# Locating a crystal with a given volume per atom among crystals of space group Pmm2

Among 15 crystals of space group Pmm2, the one with a volume per atom of 8.53 Å³, within 0.70 Å³, is sought. The volume per atom is calculated for one candidate at a time, with PBE in VASP 6.6.1.

Known values of mean atomic mass are given for all candidates in the following table.

| candidate | mean atomic mass (u) |
|---|---|
| V2MnCr3C8 | 29.2 |
| YSc6InN8 | 36.6 |
| V3Cr3B8 | 28.2 |
| Al3InSb2AsP | 68.1 |
| HfTiGe2O6 | 46.8 |
| Y2Sc3Al3N8 | 31.6 |
| Zn3Pt3SnSb | 127.7 |
| Si3GeSn4 | 79.0 |
| NbW2MoC4 | 75.6 |
| Sr2TaBiO6 | 66.1 |
| AlCo | 43.0 |
| Sc3GaN4 | 32.6 |
| MgCuPI | 61.4 |
| KLiTa2O6 | 50.4 |
| MnFeNi4Pt2 | 92.0 |

Earlier results are available for crystals of space group Pmm2. They show that those with a higher mean atomic mass mostly have a larger volume per atom, and the candidates are chosen accordingly.

The first candidate is MnFeNi4Pt2. Its volume per atom comes out as 12.61 Å³. Too high a value is found. Next comes NbW2MoC4, whose mean atomic mass is lower, at 75.6 u. The result is 10.76 Å³. From a straight line through the last two results, about 55.8 u is expected for the mean atomic mass. KLiTa2O6 is nearest among those left, with 50.4 u. It gives 12.95 Å³. The result for KLiTa2O6 moved away from the target. This goes against the rule of thumb. So the mean atomic mass is not all that counts. The search is continued. Since the value is too high, I chose Y2Sc3Al3N8, with a mean atomic mass of 31.6 u, which is lower. The result is 11.37 Å³. This is too high. So a crystal with a lower mean atomic mass is taken next: V3Cr3B8, with 28.2 u. It gives 8.23 Å³. This is the crystal that was looked for, and the search ends.